Using UPET with PET-OMAD-S, I determine at which share of Cd replaced by Zn the transverse speed of sound of CdTe (zinc blende) is 1.52 km/s, to within 0.02 km/s. The set of settings I can compute is fixed to 0, 25, 50, 75 and 100 %, and no other setting can be checked.

The first run, at 75 %, gives 1.94 km/s. Too high so far. Since a single point does not tell me the direction, I run at 100 % as well and obtain 2.03 km/s. The last step went the wrong way, so I go to 50 %, on the other side. It gives 1.77 km/s. Drawing a straight line through the last two runs puts the target at roughly 2 %. I take 0 %, the nearest available, and get 1.53 km/s. This is close enough to 1.52 km/s, so no further run is needed.